Here we search 14 crystals that contain hafnium for one with a band gap of 2.3 eV, with a tolerance of 0.3 eV. Each step is an HSE06 calculation in VASP for a single candidate. Before these calculations, the crystal structures had been relaxed with a different method, PBEsol. Before starting, it helps to list what we already know: the mean atomic mass of every candidate.

```
candidate,structure,mean atomic mass (u)
HfMoN2,P4/mmm,75.6
HfTi2GeO8,C222,39.6
K2HfF6,C2/c,41.2
CsHfSb,P4/nmm,144.4
HfSiGeN4,Pm,47.9
ZrHf2TiO8,P-42m,52.0
BaHfS3,P3m1,82.4
Hf4Zn3SnO12,Im-3,61.0
ZrHfS4,P-4m2,66.3
KLaHf2O6,Amm2,63.1
HfNF,half-Heusler,70.5
BaSrHfPbO6,F-43m,70.7
Hf2GeO6,C222,58.4
MgHf2ZnO6,R3,54.3
```

Among crystals that contain hafnium, earlier results show that the band gap is mostly smaller when the mean atomic mass is higher. This guides our choice of candidate.

The first candidate is BaSrHfPbO6, and its band gap comes out as 4.1 eV. We are above the target, so we go to BaHfS3, whose mean atomic mass of 82.4 u is higher. This gives 2.3 eV. This is within the tolerance of the target, so this crystal is the one we were looking for.